## Screening crystals of three elements for a given density

A density of 6.96 g/cm³, within 0.10 g/cm³, is sought among 12 crystals of three elements. Candidates are calculated one after another with SevenNet-l3i5+D3(BJ) in SevenNet. The mean atomic mass of each candidate is already known. It is listed below.

```
candidate,structure,mean atomic mass (u)
GaAl3N4,P3m1,25.84
SnSeS,P2/m,76.58
ZnCdSe2,R3m,83.93
W3MoSe8,Pmm2,106.60
LiTaO3,R3c,47.18
CdSnO2,Pmm2,65.78
GaInN2,P3m1,53.14
La2H2C,I-4m2,58.37
ScInO3,R3c,41.55
MgZn5O6,R3,37.27
MgZn2O3,Cm,33.84
Si5GeC6,P3m1,23.76
```

Among crystals of three elements, a higher mean atomic mass mostly goes with a higher density, according to earlier results. The search made use of this.

1. The search begins with MgZn2O3, which gives 4.66 g/cm³.
2. This lies below the target. A higher mean atomic mass is needed. CdSnO2 has 65.78 u and gives 6.93 g/cm³.

This crystal is the one sought. The search needed two runs in total.